What thickness of a film with (11-20) faces brings the ionisation energy of Ga2InSbAs2 (P3m1) to 4.675 eV? We accept anything within 0.020 eV and find it with AM05 calculations in SIESTA. The crystal structures were relaxed beforehand with PBE, and these calculations start from those structures. The settings we can run are 4.3, 6.4, 8.6 and 10.7 Å, and those are the only ones available to us.

A first run at 8.6 Å gives 4.734 eV. That is too high, and from one run we can't tell which way to go. So we try 6.4 Å as well, which gives 4.797 eV.

The last step took us further from the target, so we switch sides and run at 10.7 Å. The result is 4.680 eV. This result is close enough to the target of 4.675 eV, which ends the search.